A search for a set minimum direct gap across crystals of space group Pmmm that contain selenium

Among 8 crystals of space group Pmmm that contain selenium, we look for one whose minimum direct gap equals 1.6 eV within 0.1 eV. VASP calculates the minimum direct gap at the r2SCAN level for one candidate at a time. The following table gives the volume per atom of the candidates, taken from earlier calculations.

```
candidate    volume per atom (Å³)
Mg3CdTe2Se2                 24.07
Ca3SnSe4                    26.75
Ca3PbSe4                    27.23
Ca3GeSe4                    25.46
Pb4TeSeS2                   29.56
Pb8Se5S3                    28.46
Pb4SeS3                     27.36
Pb4TeSe2S                   29.91
```

Among crystals of space group Pmmm that contain selenium, those with a larger volume per atom mostly have a smaller minimum direct gap, according to earlier results. We use this to choose the next candidate.

Starting with Pb8Se5S3, we obtain 0.6 eV. Too low. The next choice is Ca3GeSe4, with a smaller volume per atom of 25.46 Å³, and it returns 1.6 eV. Ca3GeSe4 returns 1.6 eV and meets the target, which closes the search after two runs.